Searching crystals that contain iodine for a chosen transverse speed of sound

Among 11 crystals that contain iodine, which has a transverse speed of sound of 1.59 km/s? We accept a deviation of 0.08 km/s. The transverse speed of sound comes from PBE calculations in SIESTA, one candidate at a time.

The mean nearest-neighbour distance of every candidate is known from earlier calculations. The table lists them.

| candidate | structure | mean nearest-neighbour distance (Å) |
|---|---|---|
| Cs2PtI6 | Fm-3m | 3.0228 |
| Ti2PI | P-6m2 | 2.6195 |
| Cs4InTl3I8 | P-3m1 | 3.6675 |
| La2Ir2I | P6_3/mmc | 2.9806 |
| Li4IBr3 | Pm-3m | 2.8256 |
| Li2IBr | P4/mmm | 2.8793 |
| Cs4IBr3 | Im-3m | 3.7908 |
| Cs4In3TlI8 | P-3m1 | 3.6599 |
| Cs4I3Cl | Im-3m | 3.8801 |
| Ti4P2IBr | P-6m2 | 2.5850 |
| Cs2TeI6 | Fm-3m | 3.2480 |

For crystals that contain iodine, earlier results show that a larger mean nearest-neighbour distance mostly goes with a lower transverse speed of sound. This guides the choice. Ti2PI is tried first. Its transverse speed of sound is 3.07 km/s. We need to come down, so we choose Cs4In3TlI8, whose mean nearest-neighbour distance is larger, at 3.6599 Å. This gives 1.01 km/s. The last two results, joined by a straight line, point to a mean nearest-neighbour distance of about 3.3670 Å. Nearest among the remaining crystals is Cs2TeI6, with 3.2480 Å. Its result is 1.16 km/s. That is too low. So we take a crystal with a smaller mean nearest-neighbour distance: La2Ir2I, at 2.9806 Å. It gives 1.61 km/s. This is the crystal we looked for.